# Matching a target density of states near the Fermi level within films that contain scandium

This search covers 12 films that contain scandium. It looks for a density of states near the Fermi level of 0.930 states/eV per atom, within 0.030 states/eV per atom. Each run is a PBE calculation in the unnamed code for a single candidate.

The following table gives the mean nearest-neighbour distance of the candidates. These values come from earlier calculations.

```
candidate          crystal structure                     film  mean nearest-neighbour distance (Å)
La2ScNbTe2(100)                    –   9 Å, Nb at the surface                                 2.92
NaY2ScS4(010)                   C2/m                    3.9 Å                                 2.59
ScNbB2(100)                   Pmn2_1                    7.9 Å                                 2.06
ScAg2(110)                    I4/mmm                    5.0 Å                                 2.85
Lu2Sc4V3N9(10-10)                  –   8 Å, Lu at the surface                                 2.06
YScPb(100)                    I4/mmm                    6.7 Å                                 3.14
ScZrHf2Si4(100)                    –  11 Å, Sc at the surface                                 2.61
ScTaCo2(110)                  P4/mmm                   13.1 Å                                 2.57
Sc2Ta2GaAs(110)                 F222                    9.1 Å                                 2.74
LaScTe(100)                   P4/nmm                    8.9 Å                                 3.13
ScSb3Te2Se(11-20)                R3m                    6.2 Å                                 2.82
Sc2VN3(10-10)                  P-3m1                   10.7 Å                                 2.06
```

Earlier results cover films that contain scandium. Within this group, the density of states near the Fermi level is mostly higher when the mean nearest-neighbour distance is larger. This trend guides the next choice.

Run 1: Lu2Sc4V3N9(10-10). Result: 0.361 states/eV per atom. Too low. The next pick is ScZrHf2Si4(100), whose mean nearest-neighbour distance is larger, at 2.61 Å. It gives 0.462 states/eV per atom. The value lies below the target. So the next candidate should have a larger mean nearest-neighbour distance. LaScTe(100) is chosen, at 3.13 Å. Its result is 1.147 states/eV per atom. The last two results define a straight line. It reaches the target near a mean nearest-neighbour distance of 2.97 Å. La2ScNbTe2(100) is the nearest candidate left, at 2.92 Å. It gives 1.165 states/eV per atom. Against expectation, La2ScNbTe2(100) moved the result away from the target. The mean nearest-neighbour distance does not explain everything. Since the value is too high, ScSb3Te2Se(11-20) follows. Its mean nearest-neighbour distance of 2.82 Å is smaller. The calculation gives 0.420 states/eV per atom. A straight line through the last two results puts the target at a mean nearest-neighbour distance of about 2.89 Å. Among those left, ScAg2(110) comes nearest, at 2.85 Å. It gives 0.942 states/eV per atom. This crystal is the one sought. The search ends after six runs.